Choice of biaxial strain in the (010) plane for a set volume per atom of LuGa3O6 (Cm)

The question is at which biaxial strain in the (010) plane the volume per atom of LuGa3O6 (Cm) reaches 12.270 Å³, within 0.030 Å³. Calculations with SevenNet-0 in SevenNet 0.13.0 answer it. Runs are available only at the following settings: -1.2, 0, +1.2 and +2.4 %.

Run one is at +2.4 %. It gives 12.453 Å³. The result up to now is too high. The relevant fact is that stretching a crystal usually gives it more volume. This points toward 0 %. At 0 % the value is 12.059 Å³. A straight line through the two latest points reaches the target at roughly +1.3 %. The setting +1.2 % comes closest. The run there gives 12.252 Å³. The tolerance is met. The search is complete after three runs.

The runs are summarized below. The rows follow the sequence of calculations.

\begin{tabular}{lr}
\hline
strain (\%) & volume per atom (Å³) \\
\hline
2.4 & 12.453 \\
0 & 12.059 \\
1.2 & 12.252 \\
\hline
\end{tabular}